## Screening crystals that contain gallium by basal-plane phonon-limited hole mobility at 300 K

The search covers 11 crystals that contain gallium. The goal is a basal-plane phonon-limited hole mobility at 300 K of 82 cm²/(V s) within 10 cm²/(V s), calculated for each candidate in turn with PBEsol in Quantum ESPRESSO. The mobility also draws on other calculations: HSE06 bands from VASP, and GGA electron–phonon couplings from Quantum ESPRESSO. Earlier calculations give the effective hole mass for every candidate. We collect these values in the following table.

```
candidate  structure  hole mass (mₑ)
ScAl2GaN4       R-3m           0.703
ScAlGaN3        P3m1           0.682
ScGaN2           R3m           0.835
SrGaGeH         P3m1           0.192
AlGa2BN4       P-42m           0.608
GaInP2         P-4m2           0.160
GaInP2           R3m           0.159
GaB2PN2        I-4m2           0.331
Al2GaN3         P3m1           0.715
Ga2InN3        I-4m2           0.215
GaAlP2          P3m1           0.322
```

Past results for crystals that contain gallium guide the search. In these crystals a larger effective hole mass mostly means a lower basal-plane phonon-limited hole mobility at 300 K.

1. You start with ScAlGaN3, which gives 34 cm²/(V s).
2. That is too low, so the next candidate has a smaller effective hole mass: AlGa2BN4, with 0.608 mₑ. It gives 76 cm²/(V s).

That matches the target of 82 cm²/(V s), and the search ends after two runs.